The task is to find the pressure giving Ca3SbN (Pm-3m) a lattice parameter a of 4.70 Å, to within 0.01 Å. Runs are done with PBEsol in Quantum ESPRESSO. Calculations can be run at 0, 1.5, 3 and 4.5 GPa and at no other settings.

Starting at 0 GPa gives 4.80 Å.
So far the result is too high, and pressure usually shortens the lattice parameters. The search therefore moves to 3 GPa, giving 4.73 Å.
By a straight line through the last two points, the target lies near 4.3 GPa. At 4.5 GPa, the closest available, the result is 4.70 Å.
That lies within tolerance of the target of 4.70 Å. The search ends after three runs.